For Li2BrCl (P3m1), the biaxial strain in the (0001) plane giving a minimum optical phonon frequency of 53.0 cm⁻¹ within 0.4 cm⁻¹ is sought through PBEsol calculations in VASP 6.6.1. The accessible settings are limited to -1, 0, +1 and +2 %.

We start at 0 % and obtain 54.5 cm⁻¹.

The value exceeds the target. Since a single run gives no direction, we try +2 % next, obtaining 61.1 cm⁻¹.

Since the previous step moved away from the target, the search turns to -1 %, yielding 52.9 cm⁻¹.

Agreement with the target of 53.0 cm⁻¹ is within the tolerance, which concludes the search after three runs.

An interpolation between the runs places the exact value of 53.0 cm⁻¹ near -0.94 %.